# Shear modulus of crystals that contain tungsten: search for a target value

The shear modulus was to come to 141.6 GPa, within 3.0 GPa, for one of 12 crystals that contain tungsten. The candidates were calculated singly with PET-OMAD-S in UPET. Earlier calculations had already given the formation energy of every candidate. These values are listed below.

| candidate | formation energy (eV/atom) |
|---|---|
| WSiC2 (Cm) | 0.3080 |
| Ta2NbW2C5 (C2/m) | -0.3284 |
| TaNbWC3 (I4mm) | -0.3688 |
| RuWN (P4/nmm) | -0.1920 |
| Ta2WMoN4 (P3m1) | -0.9035 |
| NbW3 (P2/m) | -0.0302 |
| Mg3ZnW4N8 (C2/m) | -0.9261 |
| HfWC2 (P4/mmm) | -0.4250 |
| Hf2TiWSi8 (C222) | -0.5489 |
| W3Mo5 (C2/m) | -0.0022 |
| WSiSn (Cm) | 0.0788 |
| HfTi2WSi4 (Pm) | -0.6765 |

Earlier results for crystals that contain tungsten showed that those with a higher formation energy mostly had a lower shear modulus. This guided the choice of candidates.

The search began with Ta2WMoN4, which gave 222.8 GPa.

This was too high, so a crystal with a higher formation energy came next: NbW3, whose formation energy was -0.0302 eV/atom. It gave 97.6 GPa.

Drawing a straight line through the last two results gave a formation energy of about -0.3371 eV/atom. Ta2NbW2C5, at -0.3284 eV/atom, was closest among those left and gave 132.5 GPa.

A straight line through the last two results put the target at a formation energy of about -0.4062 eV/atom. Of the candidates left, HfWC2 came nearest, at -0.4250 eV/atom, and gave 150.0 GPa.

A linear estimate from the last two results pointed to a formation energy of about -0.3786 eV/atom. The nearest remaining candidate was TaNbWC3 (-0.3688 eV/atom), which gave 143.5 GPa.

This was the crystal that was sought, and the search stopped after five runs.